## Which of the single layers meets the electron affinity requirement

The task is to find which of 10 single layers has an electron affinity of 5.2 eV, within 0.1 eV. We calculate the electron affinity one candidate at a time with LDA in VASP. A prior PBEsol relaxation fixes the structures used here. We already know the band gap of each candidate from earlier calculations, listed here.

```
candidate   band gap (eV)
TaRhS4                0.3
BiSbS3                0.6
Hf2PtSnS8             0.9
GaTe                  1.4
ScBiTe2Se             0.6
WTeSe                 1.4
BiSbSe3               0.5
Zr3HfSe6S2            0.3
AgSbBr4               1.3
WSeS                  1.7
```

The choice draws on earlier results for single layers: where the band gap is larger, the electron affinity is mostly smaller.

Starting with Zr3HfSe6S2, we obtain 5.5 eV. That is too high, so the next candidate has a larger band gap: BiSbSe3, at 0.5 eV. It gives 5.2 eV. This crystal fits the target of 5.2 eV, and the search stops here.